Strain along [010] under uniaxial stress as a means of setting the density of FeNiB (Ima2)

This section determines the strain along [010] under uniaxial stress at which FeNiB (Ima2) attains a density of 7.96 g/cm³, within 0.01 g/cm³, using PBEsol calculations carried out in VASP. Calculations are available at -2.4, -1.2, 0, +1.2 and +2.4 % and at no other settings.

A first calculation is made at 0 % and returns 8.04 g/cm³. It is known that stretching a crystal usually lowers its density. Given a value that is too high, the search turns to +1.2 %, where the result is 8.01 g/cm³. A linear estimate from the last two results puts the target near +3.2 %. The closest setting that can be used is +2.4 %, where the result is 7.97 g/cm³. Since this falls within the tolerance, the search is complete.

In the table below, the runs are listed once more, in the order in which they were performed.

```json
[
  {"strain (%)": 0, "density (g/cm³)": 8.04},
  {"strain (%)": 1.2, "density (g/cm³)": 8.01},
  {"strain (%)": 2.4, "density (g/cm³)": 7.97}
]
```